Cs2AgBiCl6 (Fm-3m): band gap against biaxial strain in the (111) plane

At which biaxial strain in the (111) plane does the band gap of Cs2AgBiCl6 (Fm-3m) reach 2.796 eV, within 0.006 eV? Calculations with HSE06@PBE in GPAW answer this. These calculations start from structures already relaxed with r2SCAN. Calculations can be done for -3.6, -2.4, -1.2 and 0 % and for no other setting.

A run at 0 % comes first. It gives 2.873 eV. The first run sat at the edge of the available settings. Its value came out too high. All remaining candidates lie on one side, and -2.4 % is next. It yields 2.799 eV. This result meets the target. The search stops after two runs.